The lattice parameter a of LiNbO3 (R3c) is to be brought to 4.9262 Å, within 0.0100 Å, by choosing the pressure. PET-OMAD-S calculations in UPET 0.3.1 are used. Runs can be made at 0, 4, 8 and 16 GPa only.

The first run is made at 0 GPa. The result is 5.1310 Å. The result so far was too high. Since pressure usually shortens the lattice parameters, the next run used 8 GPa. It gave 5.0140 Å. A straight line through the last two runs reaches the target at about 14.0 GPa. The nearest available setting is 16 GPa. It gives 4.9275 Å. This is close enough to the target. The search took three runs in all.